Share of As replaced by P as a control parameter for the volume per atom of Al4Ga2Sb3As3 (Pm)

Calculations with PET-OMat-S in UPET are used to locate the share of As replaced by P at which Al4Ga2Sb3As3 (Pm) has a volume per atom of 26.3 Å³, within 0.1 Å³. Calculations are available only at 0, 33.3, 66.7 and 100 %.

The first run, at 66.7 %, gives 25.7 Å³. This is too low, and a single run does not show which direction raises it, so a second run is made at 0 %. It gives 26.8 Å³. A straight line through the previous two results crosses the target at about 30 %. Taking the nearest available setting, 33.3 %, yields 26.3 Å³. The value falls within the tolerance, which ends the search after three runs.

The table that follows gives each run from the preceding description in chronological order.

| share replaced (%) | volume per atom (Å³) |
|---|---|
| 66.7 | 25.7 |
| 0 | 26.8 |
| 33.3 | 26.3 |